Out of 11 films with (100) faces, the goal is one with a minimum direct gap of 2.6 eV, within 0.1 eV. Candidates are calculated one after another with r2SCAN in VASP. Previous calculations have already provided the mean nearest-neighbour distance of all candidates, as shown here:

| candidate | crystal structure | film | mean nearest-neighbour distance (Å) |
|---|---|---|---|
| GaInAs2(100) | Pmn2_1 | 16.5 Å | 2.49 |
| Hg5TeSe4(100) | I-4m2 | 4.4 Å | 2.62 |
| ZrO2(100) | P4_2/nmc | 3.6 Å | 1.99 |
| Pb4TeSeS2(100) | C2/m | 21.1 Å | 2.88 |
| CdAg2SiTe4(100) | I-42m | 15.7 Å | 2.61 |
| InTlTe2(100) | I4/mcm | 12.6 Å | 3.01 |
| NbSi2BiO8(100) | I-4m2 | 6.8 Å | 1.71 |
| HfSnO4(100) | Cmmm | 6.7 Å | 2.00 |
| Al2InP3(100) | Imm2 | 7.9 Å | 2.36 |
| PbO2(100) | rutile | 12.5 Å | 2.15 |
| GeO2(100) | Pbcn | 8.6 Å | 1.83 |

Looking at earlier results for films with (100) faces, the ones with a larger mean nearest-neighbour distance mostly show a smaller minimum direct gap, so the mean nearest-neighbour distance serves as a guide in the choice.

For GaInAs2(100), the first one tried, the minimum direct gap is 1.0 eV.

Too low. A smaller mean nearest-neighbour distance should help, so GeO2(100) is next, with a mean nearest-neighbour distance of 1.83 Å, and it gives 2.6 eV.

So this crystal is the one, found after two runs.